The question is which pressure gives InCuO2 (R-3m) a band gap of 0.51 eV, to within 0.01 eV. I answered it with PBEsol calculations in VASP. Runs are only available at 0, 3, 6 and 9 GPa.

I started at 0 GPa and got 0.36 eV. Since the starting run used an extreme setting and fell short, everything left lies on one side of it. 6 GPa is next and gives 0.49 eV.

Right direction, but not far enough, so next is 9 GPa: 0.55 eV. The target of 0.51 eV lies between the results for 6 GPa and 9 GPa, which are adjacent settings, yet neither is within the tolerance. 6 GPa comes closest at 0.49 eV. Linear interpolation puts the crossing near 7.0 GPa.

Every run above is in the table below, in the order it was made.

```
pressure (GPa)	band gap (eV)
0	0.36
6	0.49
9	0.55
```